## Finding the biaxial strain in the (001) plane at which K2TaVO6 (Amm2) reaches a target band gap

We look for the biaxial strain in the (001) plane at which K2TaVO6 (Amm2) has a band gap of 1.94 eV. A difference of 0.01 eV is allowed. The runs use PBEsol in SIESTA. The choice is limited to -2.25, -1.5, -0.75 and 0 %. A run at a setting in between is not possible.

Our first calculation is at 0 %. It yields 1.91 eV. The first setting lies at the end of the range. Its value is too low. So the search continues on the one side that is left, with -1.5 %. This gives 1.97 eV. We draw a straight line through the last two results. It meets the target near -0.75 %. We run at -0.75 %, the closest setting, and get 1.94 eV. The value matches 1.94 eV within the tolerance, and no further run is needed.